We want to find the biaxial strain in the (110) plane that brings the minimum direct gap of Na2S (antifluorite) to 2.47 eV, within 0.01 eV. The minimum direct gap is calculated with LDA, using CP2K 2026.2. Only the settings -3, -1.5, 0, +1.5 and +3 % can be used for the calculations.

We start at 0 %, which gives 2.42 eV.
This is too low, and one run alone does not show which way to go, so a second run is made at -1.5 %. It gives 2.47 eV.
With this result inside the tolerance, the search for 2.47 eV is complete after two runs.